**Which of the crystals that contain zinc has the wanted effective hole mass?**

Here the question is which of 10 crystals that contain zinc reaches an effective hole mass of 0.171 mₑ, within 0.010 mₑ. The candidates are calculated with r2SCAN in the unnamed code, one at a time.

The table below lists the band gap of each candidate, taken from earlier calculations.

```
candidate      structure  band gap (eV)
Zn2PbTe2Se            Cm           0.72
MgZn3Se4              Cc           2.16
Zn3Hg2SeS4         I-4m2           0.71
MgZnSe2             P3m1           2.24
ZnCd3Te4            P3m1           1.18
Mg4Zn2Te3S3           Cm           1.71
ZrTiZn2O6             R3           3.53
Zn2Ge2Sb3P            C2           0.43
MgZn3Te2Se2         P3m1           0.98
ZnAg2GeTe2Se2         P1           0.54
```

In earlier results for crystals that contain zinc, the band gap and the effective hole mass have mostly risen together, so that a larger band gap usually means a larger effective hole mass. We follow this pattern when choosing the next candidate. We begin with Zn2Ge2Sb3P. Its effective hole mass comes out as 0.088 mₑ. As the value falls short of the target, a crystal with a larger band gap is chosen next. This is ZnAg2GeTe2Se2, at 0.54 eV, and the result is 0.170 mₑ. This matches the target within the tolerance, so this crystal is the one we were looking for.